**Searching crystals of space group I4/mmm for a wanted net spin moment per atom**

I looked for a crystal among 10 crystals of space group I4/mmm with a net spin moment per atom of 0.95 μB within 0.03 μB, calculating one candidate at a time with PBEsol in GPAW 26.7.0. Structure relaxation was done earlier, with PBE. For each candidate, the density of states near the Fermi level is known from previous calculations:

\begin{tabular}{lr}
\hline
candidate & DOS within 0.2 eV of the Fermi level (states/eV per atom) \\
\hline
MgFe2B2 & 0.5 \\
LaCo2As2 & 0.6 \\
LuFe2B2 & 0.6 \\
Sr2CrO4 & 0.4 \\
Co2Au & 0.9 \\
CsMn2P2 & 0.7 \\
BaCr2As2 & 0.8 \\
FePd3 & 0.7 \\
SrCr2As2 & 0.7 \\
Mn2Au & 0.7 \\
\hline
\end{tabular}

The choice of candidates rests on earlier results for crystals of space group I4/mmm: those with a higher density of states near the Fermi level mostly have a larger net spin moment per atom. For SrCr2As2, the first candidate, the result is 0.00 μB. That is too low, so the next candidate has a higher density of states near the Fermi level: Co2Au, at 0.9 states/eV per atom. It gives 1.15 μB. The result is above the target, so I took BaCr2As2, with a lower density of states near the Fermi level of 0.8 states/eV per atom. It gives 0.93 μB. That meets the target of 0.95 μB, and the search stops after three runs.